### Which pressure gives NaCl (rock salt) the right band gap

Here we're looking for the pressure that gives NaCl (rock salt) a band gap of 5.9 eV, within 0.1 eV. The calculations are done with PBEsol in Quantum ESPRESSO. Keep in mind that the choices are 0, 2, 4, 6 and 8 GPa. We can't do a run at any other setting.

First try: 0 GPa, which gives 5.0 eV. Here the first run already used the outermost setting and landed too low. With only one side left to try, we take 4 GPa, and the result is 5.5 eV.

A linear estimate based on the last two runs says about 7.2 GPa. The nearest setting we have is 8 GPa, giving 5.9 eV. So we're within the tolerance, and that ends the search.

Here is the whole sequence of runs, first to last.

```
pressure (GPa)  band gap (eV)
0                         5.0
4                         5.5
8                         5.9
```